### Screening films with (001) faces that contain oxygen for a chosen ionisation energy

The task is to find which of 15 films with (001) faces that contain oxygen has an ionisation energy of 7.345 eV, within 0.100 eV. The ionisation energy is calculated for one candidate at a time, with r2SCAN in the unnamed plane-wave code. The table shows the mean nearest-neighbour distance for each candidate. These values were obtained in earlier calculations.

```
candidate,crystal structure,film,mean nearest-neighbour distance (Å)
AuO(001),C2/c,5.1 Å,1.960
Zr3HfO8(001),Immm,10.4 Å,2.027
ZrTiO4(001),P2/c,12.7 Å,1.934
SrMoO4(001),I4_1/a,12.2 Å,1.902
SrHfO3(001),Pnma,11.5 Å,2.110
TiO2(001),I4_1/amd,4.9 Å,1.918
Mg3Zn2O5(001),Immm,22.7 Å,2.079
BaO2(001),I4/mmm,13.7 Å,1.878
NaIO4(001),I4_1/a,8.5 Å,1.889
BaMoO4(001),I4_1/a,12.6 Å,1.930
Ge2SnO6(001),C2/c,10.6 Å,1.791
Rh2WO6(001),P4_2/mnm,9.0 Å,1.912
AgIO4(001),I4_1/a,11.7 Å,1.904
TaInO4(001),P2/c,5.2 Å,1.905
GeSnO4(001),P2_1/c,7.7 Å,1.856
```

Among films with (001) faces that contain oxygen, a larger mean nearest-neighbour distance mostly goes with a lower ionisation energy. The search uses this to pick candidates.

The first run is for TaInO4(001). It gives 7.191 eV. This result is too low. A crystal with a smaller mean nearest-neighbour distance is therefore next. This is NaIO4(001), with a mean nearest-neighbour distance of 1.889 Å. It gives 8.689 eV. The value is above the target. The next candidate should have a larger mean nearest-neighbour distance. AgIO4(001) has 1.904 Å, and it gives 7.382 eV. The result matches the target of 7.345 eV within the tolerance. The search ends with this crystal.